**A target net spin moment per atom among crystals that contain cobalt**

Which of 9 crystals that contain cobalt has a net spin moment per atom of 1.81 μB, within 0.06 μB? The net spin moment per atom is calculated with PBEsol in GPAW, one candidate at a time.

The density of states near the Fermi level of every candidate is known from previous calculations. Here they are.

```
candidate          DOS within 0.2 eV of the Fermi level (states/eV per atom)
CoNi4AgSn2 (R3m)                                                       0.959
LaCo2As2 (I4/mmm)                                                      0.561
TiAl3Co3W (P-4m2)                                                      0.995
InCo3BiS2 (R-3m)                                                       0.488
Al5CoCu3 (P2/m)                                                        0.446
FeCo3 (P2/m)                                                           1.042
FeCo5 (Cm)                                                             0.936
BaSrCo2O6 (P-6m2)                                                      0.465
AlCoAg (P3m1)                                                          0.772
```

Earlier results for crystals that contain cobalt show a pattern. Those with a higher density of states near the Fermi level mostly have a larger net spin moment per atom. That helps steer the search.

The first calculation is for Al5CoCu3. It yields 0.06 μB. The result is too low. The next pick is FeCo3, with a higher density of states near the Fermi level of 1.042 states/eV per atom. It returns 1.81 μB. That makes this crystal the answer. It took two runs to find it.